### Searching crystals that contain tantalum for a target formation energy

Among 10 crystals that contain tantalum, I look for a formation energy of -2.81 eV/atom within 0.10 eV/atom. Each candidate is calculated in turn with PBE in VASP.

The mean atomic mass is already known for every candidate and is listed below.

| candidate | mean atomic mass (u) |
|---|---|
| Lu3TaO7 (Cmmm) | 74 |
| Ta3NbO10 (Pm) | 57 |
| TaW2Si5Ge (Cm) | 85 |
| TaCo2 (P6_3/mmc) | 100 |
| ScTaPb2O6 (Fm-3m) | 74 |
| LiTa2AgO6 (Cmmm) | 57 |
| Hf2Ta2CN3 (P-6m2) | 97 |
| TaSiAs (P4/nmm) | 95 |
| Ti2TaSi4Ge2 (P2) | 59 |
| TaPO (P2_1/c) | 76 |

Among crystals that contain tantalum, a higher mean atomic mass has mostly gone with a higher formation energy in earlier results, and I rely on this to choose among the candidates.

I start with TaSiAs, whose formation energy comes out as -0.51 eV/atom. The value lies above the target, so I select Ti2TaSi4Ge2, with a lower mean atomic mass of 59 u. I find -0.46 eV/atom. Contrary to the rule of thumb, Ti2TaSi4Ge2 lies further from the target, which shows that the mean atomic mass alone does not decide the outcome. With the result above the target, I move to Ta3NbO10, whose mean atomic mass of 57 u is lower. The calculation gives -2.77 eV/atom. This crystal is the one sought, as its value is close enough to -2.81 eV/atom to meet the tolerance.